# Which of the crystals of four elements has the formation energy we want?

Here we have 11 crystals of four elements, and we look for one with a formation energy of -0.4576 eV/atom, within 0.1000 eV/atom. The formation energy is calculated for one candidate at a time with SevenNet-l3i5 in SevenNet 0.13.0. Before we start, the table shows the known mean atomic mass of every candidate.

\begin{tabular}{lrr}
\hline
candidate & structure & mean atomic mass (u) \\
\hline
CaMg2HgS4 & R3m & 52 \\
Li2TaNbO6 & Fm-3m & 38 \\
Sr2TaRuO6 & C2/m & 55 \\
Zr2HfTaMo2 & Imm2 & 122 \\
Co2CuAg2Ir7 & Pm & 145 \\
Lu2YAl3O9 & Cmmm & 44 \\
TaNbPC & P-6m2 & 79 \\
Y2ScAlO6 & R3 & 35 \\
LiAlFe4Se8 & F-43m & 64 \\
CoPd2RuGe2 & P-6m2 & 86 \\
GaNiCuPt & F-43m & 97 \\
\hline
\end{tabular}

For crystals of four elements, a higher mean atomic mass mostly goes with a higher formation energy, as earlier results show. That helps us decide which candidate to try.

First we calculate CoPd2RuGe2 and get a formation energy of -0.2062 eV/atom. We are above the target, which points to a lower mean atomic mass. The next candidate is TaNbPC, with a mean atomic mass of 79 u, and it gives -0.1777 eV/atom. This time the rule of thumb did not work: the result for TaNbPC moved away from the target. Other things besides the mean atomic mass matter, and the search goes on. Since the result is too high, the next candidate should have a lower mean atomic mass. We take LiAlFe4Se8 (64 u) and get -0.3951 eV/atom. That is the crystal we wanted. The search ends here.